The task is to find which of 13 crystals of space group R3m that contain sulfur has a minimum optical phonon frequency of 17.0 cm⁻¹, within 3.0 cm⁻¹. The minimum optical phonon frequency is calculated for one candidate at a time, with PET-MAD-S 1.6 in UPET. For all candidates, the mean atomic mass is known in advance. The values follow.

| candidate | mean atomic mass (u) |
|---|---|
| ZnHgSeS | 94.3 |
| MgSnCS | 46.8 |
| Zn5Te2S3 | 67.8 |
| Zn3Hg2Se2S3 | 85.1 |
| Cd5Te2Se2S | 100.7 |
| Zn4CdTe2S3 | 72.5 |
| Zn5Te4S | 86.9 |
| Re3MoTe4S4 | 107.8 |
| Be4CdSe2S3 | 40.3 |
| MgGeSeS | 52.0 |
| Hg5Te2Se2S | 144.8 |
| InCuSeS | 72.3 |
| Zn5Te2Se2S | 77.2 |

Among crystals of space group R3m that contain sulfur, a higher mean atomic mass mostly goes with a lower minimum optical phonon frequency. Earlier results show this. The choice of candidate follows from it.

First candidate: ZnHgSeS. The calculation gives 34.2 cm⁻¹.

That is too high. The next candidate has a higher mean atomic mass. It is Re3MoTe4S4, with a mean atomic mass of 107.8 u. It gives 95.1 cm⁻¹.

The value for Re3MoTe4S4 lies further off than before. Other things besides the mean atomic mass matter. The search proceeds. Since the value is too high, Hg5Te2Se2S is tried next for its higher mean atomic mass of 144.8 u. It gives 15.3 cm⁻¹.

The match is found. The search ends here, after three runs.